The goal is a crystal with a net spin moment per atom of 0.26 μB, within 0.04 μB, from a pool of 12 films with (100) faces. Calculations with LDA, run in SIESTA, check the candidates one by one. Earlier calculations give the density of states near the Fermi level of each candidate, as listed below.

```
candidate        crystal structure                     film  DOS within 0.2 eV of the Fermi level (states/eV per atom)
Ni3AuPt(100)                     –   8 Å, Au at the surface                                                        1.6
TiRuO4(100)                   Cmmm                    6.5 Å                                                        0.7
Fe2CoNi2Rh(100)                  –  12 Å, Rh at the surface                                                        1.4
Ni6Pt(100)                    C2/m                    5.0 Å                                                        1.8
LiCdFe2As2(100)                  –   8 Å, Cd at the surface                                                        0.7
VO2(100)                    rutile                   11.3 Å                                                        0.6
Mn3P2Te(100)                     –   8 Å, Te at the surface                                                        0.8
Ni3PdPt(100)                     –   8 Å, Pd at the surface                                                        1.6
Fe2CoNi2Pt(100)                  –  12 Å, Pt at the surface                                                        1.2
HfFe2Ni2W(100)                   –   8 Å, Fe at the surface                                                        1.1
FeCoNi(100)                      –  12 Å, Co at the surface                                                        1.4
LiFeAs(100)                      –   8 Å, Li at the surface                                                        0.7
```

A pattern from earlier results for films with (100) faces helps here: those whose density of states near the Fermi level is higher mostly have a net spin moment per atom that is larger.

We begin with HfFe2Ni2W(100). Its net spin moment per atom comes out as 0.52 μB.

The result is too high. Aiming lower, we pick a candidate with a lower density of states near the Fermi level, namely Mn3P2Te(100) with 0.8 states/eV per atom, and obtain 0.86 μB.

With Mn3P2Te(100), the result drifts away from the target instead of toward it, so factors besides density of states near the Fermi level play a part. The search moves on. Since the result is too high, the search turns to VO2(100), whose density of states near the Fermi level is lower at 0.6 states/eV per atom. Its result is 0.26 μB.

This crystal meets the target, and the search stops here.